The pressure of TiAl (CsCl type) was to be brought to -1.1 GPa, within 0.3 GPa, by choosing the volume per atom. Each run used HSE06 in VASP. Runs were possible only at 15.101, 15.714, 15.919 and 16.064 Å³.

The search started at 15.919 Å³, which gave -0.1 GPa. It is known that a smaller volume means a higher pressure. Because the current value was too high, 16.064 Å³ was chosen next. It gave -1.1 GPa. The result fell inside the tolerance, so no further runs were made. The search took two runs.